This section searches 10 crystals that contain molybdenum for one whose formation energy is -0.49 eV/atom, within 0.09 eV/atom. Each candidate is calculated separately with LDA in VASP. Earlier calculations give the following values of mean nearest-neighbour distance for the candidates.

| candidate | structure | mean nearest-neighbour distance (Å) |
|---|---|---|
| TiMoCN | P3m1 | 2.12 |
| TiTaMo4 | Cmmm | 2.68 |
| HfMoTeS3 | P3m1 | 2.51 |
| WMoO5 | I4mm | 1.86 |
| HfMoO5 | Pm | 1.86 |
| Mo3Si | Pm-3n | 2.49 |
| W2MoO9 | P4/mmm | 1.89 |
| VMoSi2 | Pmmm | 2.49 |
| Nb2PtIrMo4 | Pm | 2.54 |
| AgMo | WC type | 2.72 |

The choice was guided by a trend found in earlier results for crystals that contain molybdenum: where the mean nearest-neighbour distance is larger, the formation energy is mostly higher as well.

The first calculation, for HfMoTeS3, yields a formation energy of -0.98 eV/atom.

The value falls short of the target. The next candidate therefore has a larger mean nearest-neighbour distance: TiTaMo4, at 2.68 Å, which gives -0.18 eV/atom.

From the last two results, a linear estimate gives a mean nearest-neighbour distance of roughly 2.61 Å. The nearest remaining candidate, Nb2PtIrMo4, has 2.54 Å and gives -0.23 eV/atom.

Within the set of candidates, the search produced no match. According to the results and the rule governing the search, a mean nearest-neighbour distance between 2.51 Å and 2.54 Å would be required. No untried candidate has a value in this interval. The result closest to it was -0.23 eV/atom, for Nb2PtIrMo4.